This search concerns ZnCdTe2 (P3m1): which biaxial strain in the (0001) plane gives a mean nearest-neighbour distance of 2.724 Å, within 0.001 Å? Each run is a PBE calculation in VASP 6.6.1. Only the settings -1, -0.5, 0, +0.5 and +1 % are available, so the search is limited to these values.

The search opens with a run at 0 %, which gives 2.729 Å. So far the result is too high. We know that stretching a crystal usually moves its atoms apart, so the next run uses -0.5 %. It gives 2.725 Å. The value lies within the tolerance of the target, so no further runs are needed.